For TiSiO4 (Cmmm), the biaxial strain in the (001) plane is sought at which an in-plane stress of -3.8 GPa is obtained, with a tolerance of 0.7 GPa. All runs were carried out with vdW-DF-cx in SIESTA. Runs can be carried out at -1.5, -0.75, +0.75 and +1.5 % and at no other settings.

Starting at +0.75 %, the calculation yields 3.3 GPa. Because more stretching needs more tensile stress, and the current value is too high, the search was moved to -1.5 %. There, -7.1 GPa was obtained.

A linear estimate from the last two runs places the target at about -0.79 %. The calculation is therefore performed at -0.75 %, the closest available setting, and yields -3.4 GPa. This result meets the target within the tolerance. The search was accordingly concluded, three runs having been made in all.

In the following table, every run described above is reported in the order of execution.

```
strain (%)	in-plane stress (GPa)
0.75	3.3
-1.5	-7.1
-0.75	-3.4
```